## Work function of Al2CoRu (P4/mmm) as a function of thickness of a film with (110) faces

We asked at which thickness of a film with (110) faces the work function of Al2CoRu (P4/mmm) reaches 4.745 eV, to within 0.008 eV, and answered this with PBEsol calculations in GPAW. Runs could be performed only at 4.1, 6.2, 8.2 and 10.3 Å.

We started at 10.3 Å, which gives 4.896 eV.

Because the first run was made at an extreme setting and its value came out too high, the search can move in one direction only. With 8.2 Å, the result is 4.872 eV.

The last step helped but was not large enough. A run further on, at 4.1 Å, gives 4.740 eV.

This value is close enough to the target of 4.745 eV, and no further runs are needed.